The aim is to find which of 13 crystals that contain tellurium has a band gap of 0.91 eV, within 0.04 eV. The band gap is calculated with rev-vdW-DF2 in VASP, one candidate at a time. The crystal structures were relaxed beforehand with a different method, r2SCAN+rVV10.

For all candidates, the mean atomic mass is available in advance, as shown below.

```
candidate          mean atomic mass (u)
YGa3GeTe7 (P3m1)                 105.33
Ga3GeBiTe7 (P3m1)                115.33
W3Te2S4 (P1)                     103.88
WTe2 (R3m)                       146.35
ScGa3GeTe7 (P3m1)                101.66
Te2C (rutile)                     89.07
GeBiSbTe4 (R3m)                  130.54
Ge2Sb4Te7Se (Cm)                 114.61
In4Te3S3 (C2/m)                   93.83
W3Te5S (Cm)                      135.73
Ga3InGeTe7 (P3m1)                107.48
W3Te4S2 (P1)                     125.12
As4Te3S3 (C2/m)                   77.87
```

Among crystals that contain tellurium, a higher mean atomic mass has mostly gone with a larger band gap in earlier results, and the search makes use of this.

The search begins with ScGa3GeTe7, and the calculation gives 0.00 eV.

Since the result is below the target, a crystal with a higher mean atomic mass is chosen next. This is WTe2, whose mean atomic mass is 146.35 u, and its result is 0.94 eV.

That result is within the tolerance, so this is the crystal that was sought.